At which pressure does the density of Ti2PdPtSi4 (Pm) come to 7.36 g/cm³, within 0.02 g/cm³? Calculations with PBE in SIESTA answer this. Runs are possible at 0, 2.5, 5, 7.5 and 10 GPa only.

Starting at 0 GPa, the calculation gives 7.01 g/cm³. The value so far is too low. Since pressure raises the density, the search moves to 5 GPa, which gives 7.26 g/cm³.

A straight line through the last two runs reaches the target at about 7.0 GPa. The nearest available setting is 7.5 GPa, and it gives 7.37 g/cm³. This result is close enough to 7.36 g/cm³, and the search ends after three runs.